The aim was to find which of 8 crystals of space group P4mm that contain carbon had a density of states near the Fermi level of 0.606 states/eV per atom, within 0.010 states/eV per atom. The density of states near the Fermi level was calculated with PBEsol in GPAW 26.7.0 for one candidate at a time. Previously calculated values of the mean nearest-neighbour distance for the candidates were as follows.

| candidate | mean nearest-neighbour distance (Å) |
|---|---|
| Mn3In2Ru3C2 | 2.134 |
| BaPd2SeC | 2.465 |
| Ca2LaPC | 2.471 |
| BaPd2TeC | 2.506 |
| TiCr2WC2 | 1.981 |
| In2Fe2SeC | 2.330 |
| Zr2Nb2CN | 2.195 |
| Nb2W2CN | 2.154 |

Among crystals of space group P4mm that contain carbon, a larger mean nearest-neighbour distance had been found mostly to go with a lower density of states near the Fermi level in earlier results. The search made use of this trend. The first calculation, for Ca2LaPC, yielded 0.111 states/eV per atom. To raise the result, a candidate with a smaller mean nearest-neighbour distance was selected, namely TiCr2WC2 (1.981 Å). It gave 0.606 states/eV per atom. The value agreed with the target of 0.606 states/eV per atom, so this crystal was taken as the one sought.